Finding the thickness of a film with (0001) faces at which Al2O3 (R-3c) reaches a target electron affinity

We look for the thickness of a film with (0001) faces at which Al2O3 (R-3c) has an electron affinity of 2.00 eV. A difference of 0.02 eV is allowed. The runs use PBEsol in Quantum ESPRESSO 7.5. Only a fixed set of settings can be used. These are 4.3, 6.5, 8.7 and 10.8 Å.

At 10.8 Å, the first run gives 1.75 eV. The first run already sat at an end of the range and came out too low. So the search can only move in one direction. We try 8.7 Å next. It gives 1.81 eV.

The last step went the right way, but not far enough. So we go on to 6.5 Å. It gives 1.99 eV. The result lies within the tolerance of the target value. We stop.